Which of 12 point defects in crystals that contain scandium has a defect formation energy of 1.80 eV within 0.30 eV is determined by PBE calculations in the unnamed code, one candidate at a time.

The table lists the outward shift of the neighbours of the candidates, taken from earlier calculations.

```
candidate      crystal structure                                                    defect  mean outward shift of neighbours (Å)
YScInN3                     P3m1                       Sc-on-In antisite, cell of 24 atoms                                −0.050
ScGa3C3                 P6_3/mmc                       Ga-on-Sc antisite, cell of 56 atoms                                −0.012
Y2Sc2InN5                   C2/m  N vacancy (next to 2 In, 1 Sc and 3 Y), cell of 29 atoms                                 0.053
Y2ScAlN4                     R3m                 N vacancy (site 1 of 8), cell of 47 atoms                                 0.067
Sc4In3N7                    C2/m         Sc-on-In antisite (site 2 of 2), cell of 28 atoms                                −0.056
ScNbInC                   P6_3mc                       Nb-on-In antisite, cell of 32 atoms                                −0.016
Sc3AlN4                     C2/m         Al-on-Sc antisite (site 2 of 2), cell of 32 atoms                                −0.078
GdScSi2                     Amm2                Si vacancy (site 1 of 2), cell of 27 atoms                                −0.036
Sc8Al2GaInN12                P-1                 N vacancy (site 1 of 6), cell of 23 atoms                                 0.045
Y2ScInN4                  I4/mmm                               Y vacancy, cell of 31 atoms                                 0.100
Sc5In2N7                    C2/m       N vacancy (next to 1 In and 5 Sc), cell of 41 atoms                                 0.060
ScAl3N4                    Pm-3m       N vacancy (next to 4 Al and 2 Sc), cell of 31 atoms                                 0.018
```

Earlier results for point defects in crystals that contain scandium show that those with a larger outward shift of the neighbours mostly have a higher defect formation energy, which guides the choice.

The Sc-on-In antisite in Sc4In3N7 comes first and gives −4.51 eV. This is too low, so a crystal with a larger outward shift of the neighbours is next: the N vacancy in Sc8Al2GaInN12, at 0.045 Å. It gives 2.24 eV. To lower the result, the N vacancy in ScAl3N4 is chosen for its smaller outward shift of the neighbours of 0.018 Å. It gives 4.01 eV. With the N vacancy in ScAl3N4, the result moved away from the target despite its outward shift of the neighbours. The outward shift of the neighbours is thus only a partial guide, and the search proceeds. Since the value exceeds the target, the Nb-on-In antisite in ScNbInC follows, with a smaller outward shift of the neighbours (−0.016 Å) and a result of 1.88 eV. The result meets the target of 1.80 eV within tolerance, and the search ends with this crystal after four runs.